Which strain along [010] under uniaxial stress gives CsAlTeSe (Fmmm) the minimum direct gap we want

What strain along [010] under uniaxial stress puts the minimum direct gap of CsAlTeSe (Fmmm) at 3.74 eV? Within 0.01 eV is good enough. We try settings one by one with PBE0@PBE in GPAW. We didn't relax the structures in this step. They'd been relaxed with PBE before. The choices are -1.5, 0, +1.5 and +3 %. Those are the only settings we can run.

The first run is at 0 %, and it gives 3.70 eV. The value is too low. To see which way it moves, we need a second run. At +3 % it's 3.78 eV. Put a straight line through those two points. The target sits at roughly +1.5 %. We run +1.5 %, the nearest setting, and get 3.74 eV. That does it. The value at +1.5 % is 3.74 eV, within range of 3.74 eV.